**Finding the biaxial strain in its plane that gives GaS (single layer) a chosen electron affinity**

The goal here is to find the biaxial strain in its plane at which GaS (single layer) has an electron affinity of 4.4 eV, within 0.1 eV. We answer this with PBE, using GPAW. Keep in mind that the settings are fixed in advance. Only 0, +1.2, +2.4 and +4.8 % can be used.

At 0 %, the first run gives a value of 3.9 eV.

The first run used a setting at one end of the range, and its value came out too low. Only settings on one side remain, so the next run uses +2.4 %. It gives 4.4 eV. That is close enough to 4.4 eV, and no further runs are needed.